Finding the pressure that gives LiF (rock salt) a target mean nearest-neighbour distance

I searched for the pressure at which the mean nearest-neighbour distance of LiF (rock salt) comes to 1.977 Å, with a tolerance of 0.002 Å, running r2SCAN in VASP. I can only run the calculations at 0, 1.5, 3, 4.5 and 6 GPa, so the answer has to come from one of those settings.

At 3 GPa the first calculation gives 1.967 Å. The current value is too low. I went to 0 GPa because pressure usually brings the atoms closer together, and that run returned 1.990 Å. The straight line through the last two results hits the target around 1.7 GPa. The closest setting is 1.5 GPa, and that gives 1.978 Å. That meets the target within the tolerance, after three runs.